**Searching among crystals of space group Cm for a given mean nearest-neighbour distance**

Calculations with PBE in CP2K 2026.2 are used to search 12 crystals of space group Cm for one whose mean nearest-neighbour distance comes to 1.9387 Å, allowing a deviation of 0.0300 Å, with one candidate calculated at a time. Each candidate's mean atomic mass is available beforehand and is given in the following table.

| candidate | mean atomic mass (u) |
|---|---|
| Cd4Te3Se | 113.93 |
| Al2GaN3 | 27.62 |
| Al2InAsP2 | 50.94 |
| MnCd5Te4Se2 | 107.11 |
| Ti2NiMo3 | 73.71 |
| Al2GaInO6 | 33.45 |
| ZrHfW2N4O4 | 63.12 |
| Si9C | 26.48 |
| Sc2GaN3 | 33.61 |
| TaSi4Ge5 | 65.64 |
| Al2Ga3InP6 | 46.98 |
| AlGaIn2Sb4 | 101.67 |

Earlier results for crystals of space group Cm show that those with a higher mean atomic mass mostly have a larger mean nearest-neighbour distance, and this trend guides the choice of candidates.

1. The first crystal calculated is TaSi4Ge5, which gives 2.4298 Å.
2. With the value too high, the next choice is Al2GaN3, which has a lower mean atomic mass of 27.62 u and gives 1.9125 Å.

The search therefore ends with this crystal, which matches the target of 1.9387 Å after two runs.